# Target effective hole mass among crystals that contain cadmium

Goal: an effective hole mass of 0.498 mₑ, within 0.010 mₑ, among 13 crystals that contain cadmium. One candidate per run, calculated with r2SCAN in VASP 6.6.1.

The band gap of every candidate is known from earlier calculations and is listed below.

| candidate | structure | band gap (eV) |
|---|---|---|
| ZnCd4HgTe6 | Pm | 0.85 |
| Zn2CdTe3 | C222_1 | 1.51 |
| Mg2ZnCd2Hg3Te8 | Cm | 0.86 |
| Cd4Te2SeS | Cm | 0.90 |
| CaMg2CdS4 | Cm | 3.03 |
| CdSnTeSe | Ima2 | 0.35 |
| Sr2Mg3CdBi2Sb2 | Cm | 1.02 |
| Zn3Cd5Te2Se2S4 | Cm | 0.72 |
| In2CdS4 | I-4 | 2.02 |
| Cd6TeS5 | C2 | 1.29 |
| MgCd2Te3 | P3m1 | 1.58 |
| Mg3ZnCd4Te5Se3 | Pm | 1.43 |
| GaIn3Cd2S8 | C2 | 1.40 |

Earlier results for crystals that contain cadmium indicate that those with a larger band gap mostly have a larger effective hole mass, and the search uses this.

The first candidate is CaMg2CdS4, with an effective hole mass of 1.670 mₑ.

Next, with a smaller band gap: Sr2Mg3CdBi2Sb2 (1.02 eV), giving 0.193 mₑ.

Linear estimate: band gap of about 1.44 eV. Nearest remaining candidate: Mg3ZnCd4Te5Se3 (1.43 eV), giving 0.386 mₑ.

From a straight line through the last two runs, the target lies near a band gap of 1.67 eV. MgCd2Te3 (1.58 eV) is nearest among the rest and gives 0.285 mₑ.

MgCd2Te3 runs against the heuristic: its result lies further from the target. Other factors than band gap matter, so the search continues. Since the value is too low, the next candidate is In2CdS4, whose band gap is larger (2.02 eV). Result: 0.503 mₑ.

The search stops here, since this crystal matches 0.498 mₑ.